Among 15 crystals that contain cadmium, I looked for one with an elastic constant C12 of 44.4 GPa, within 2.0 GPa, calculating the elastic constant C12 with LDA in CP2K for one candidate at a time. The table below lists the volume per atom of each candidate, as known from earlier calculations.

| candidate | volume per atom (Å³) |
|---|---|
| Cs2CdS2O6 (R-3m) | 16.70 |
| CdPbSe2 (R-3m) | 24.44 |
| Zn2CdSe3 (P3m1) | 23.62 |
| Ga2CdS4 (spinel) | 19.53 |
| Zn3CdO4 (P-4m2) | 12.46 |
| CaCd3 (Cu3Au type) | 22.77 |
| LaCdHg2 (Heusler) | 23.73 |
| ZnCdSe2 (P3m1) | 24.57 |
| RbCdBr3 (cubic perovskite) | 31.52 |
| Zn3Cd2Se2S3 (R3m) | 22.06 |
| CaCd (CsCl type) | 25.77 |
| CdH2O2 (P-3m1) | 9.31 |
| CdHgTeSe (P4/mmm) | 24.47 |
| Cd2HgSeS2 (P3m1) | 25.53 |
| AlCd (Fd-3m) | 19.37 |

For crystals that contain cadmium, earlier results indicate that the elastic constant C12 is mostly lower where the volume per atom is larger. The choice of candidates followed this. Starting with CaCd, I obtained an elastic constant C12 of 32.3 GPa. Since this falls short of the target, I turned to a crystal with a smaller volume per atom, namely Zn3Cd2Se2S3 (22.06 Å³), and obtained 52.8 GPa. A straight line through the last two results puts the target at a volume per atom of about 23.58 Å³. Of the candidates left, Zn2CdSe3 comes nearest, at 23.62 Å³, and it gave 46.2 GPa. The search can stop here, as this crystal matches the target value, 44.4 GPa.